### Search over uniaxial strain along z for the energy above the undeformed crystal of ZnF2 (rutile)

The question is which uniaxial strain along z brings the energy above the undeformed crystal of ZnF2 (rutile) to 4.0 meV/atom, within 0.3 meV/atom. It is answered with PBEsol in the unnamed code. Values are available at +0.6, +1.8, +2.4 and +3 %. Other settings have no entries.

We start at +3 %. This gives 6.1 meV/atom.

Because the energy rises as the crystal is deformed further, a value that is too high calls for a move to +1.8 %. The run with +1.8 % gives 2.2 meV/atom.

Since the target lies between the runs at +1.8 % and +3 %, we try +2.4 %. The result is 4.0 meV/atom.

The target is met within the tolerance. The search ends after three runs.

The following table gives every run in order.

```
strain (%)  energy above the undeformed crystal (meV/atom)
3                                                      6.1
1.8                                                    2.2
2.4                                                    4.0
```